Solution sheet: biaxial strain in the (0001) plane and the band gap of Al3InO6 (R3)

At which biaxial strain in the (0001) plane does the band gap of Al3InO6 (R3) reach 3.375 eV, within 0.030 eV? Calculations with PBEsol in ABINIT answer this. The choice of setting is limited to -2, -1, 0, +1 and +2 %.

First run: -1 %. Result: 3.798 eV. This is too high. One run does not show which way to go. So a second run is made at 0 %. It gives 3.674 eV.

A linear estimate from the last two runs gives about +2.4 %. The closest setting we can use is +2 %. The result is 3.374 eV. That is close enough. The search took three runs.